At what share of Si replaced by Ga does the lattice parameter b of Si7Sn (Cm) reach 3.858 Å, to within 0.004 Å? This is answered with a series of PBEsol calculations in VASP. The workflow supports runs at the following settings only: 0, 3.57, 7.14 and 14.29 %.

We start at 0 %, which gives 3.935 Å. The first run used a setting at the end of the available range, and its result was too high. Only settings on one side therefore remain, and the next to try is 7.14 %, which gives 3.904 Å. The last two runs, joined by a straight line, point to about 17.7 %. Running at the nearest available setting, 14.29 %, gives 3.856 Å. With 3.856 Å at 14.29 %, the target of 3.858 Å is met and the search stops after three runs.